Suppose we need the mean nearest-neighbour distance of ZrHf4C5 (R-3m) to be 2.2962 Å, to within 0.0020 Å. At which biaxial strain in the (0001) plane does that happen? Calculations with PET-OMAD-S in UPET 0.3.1 can tell us. Before you choose, check which settings are available. The calculations exist only for -2.25, -1.5, -0.75 and 0 %.

Starting at 0 %, the result is 2.3070 Å.

So far the value is too high. Since stretching a crystal usually moves its atoms apart, the next setting should lie on the side this points to, so we try -0.75 %. It gives 2.2994 Å.

That moved toward the target but fell short. The next run is at -2.25 %, further along, and gives 2.2836 Å.

The runs at -2.25 % and -0.75 % enclose the target, so we try -1.5 % between them. The result is 2.2916 Å.

Since -1.5 % and -0.75 % are neighbouring settings and their results lie on opposite sides of 2.2962 Å, there is nothing in between to try, and neither result is within the tolerance. The best we can report is -0.75 %, with 2.2994 Å. Linear interpolation between the two gives about -1.06 % as the point where the target would be reached.